It is asked at which strain along [100] under uniaxial stress the volume per atom of BaO2 (I4/mmm) reaches 16.891 Å³, within 0.010 Å³. The question is answered by calculations with optB88-vdW in CP2K. The settings open to calculation are restricted to -1, 0, +1 and +2 %.

The search is begun at 0 %, where 16.966 Å³ is obtained. The value obtained so far is too high. Since stretching a crystal usually gives it more volume, the next run is made at -1 %, which gives 16.895 Å³. Since this falls within the tolerance, the search is complete, two runs having been made.